Task: tune the share of Ca replaced by Zn until CaF2 (fluorite) has a density of 4.6 g/cm³, within 0.1 g/cm³. All runs are r2SCAN in VASP 6.6.1. The available settings are limited to 0, 25, 50, 75 and 100 %, and the answer must be sought among these.

At 0 % the first run comes out at 3.2 g/cm³. Since the first run already used an extreme setting and its value was too low, the search can only move one way. 50 % is next and gives 4.2 g/cm³. The linear estimate says about 70 %. We ran the nearest available setting, 75 %, and got 4.8 g/cm³. The target of 4.6 g/cm³ falls between the results for 50 % and 75 %, two neighbouring settings, but neither is within the tolerance. The closest is 75 %, at 4.8 g/cm³. A straight line between the two results reaches 4.6 g/cm³ at about 67 %.

To keep track, the runs just described are listed here in the order they were made.

```
share replaced (%)  density (g/cm³)
0                               3.2
50                              4.2
75                              4.8
```